### Data on CdZnS2 (P3m1): biaxial strain in the (10-10) plane and the resulting density

Runs with vdW-DF-C09 in SIESTA are used to find the biaxial strain in the (10-10) plane at which CdZnS2 (P3m1) has a density of 4.50 g/cm³, to within 0.01 g/cm³. Calculations are available only at the following settings: 0, +1, +2 and +3 %.

Starting at +1 %, the result is 4.46 g/cm³. Because stretching a crystal usually lowers its density, a value that is too low points the search towards 0 %, where the result is 4.50 g/cm³. That is close enough to 4.50 g/cm³, and no further runs are made. In total two runs were needed.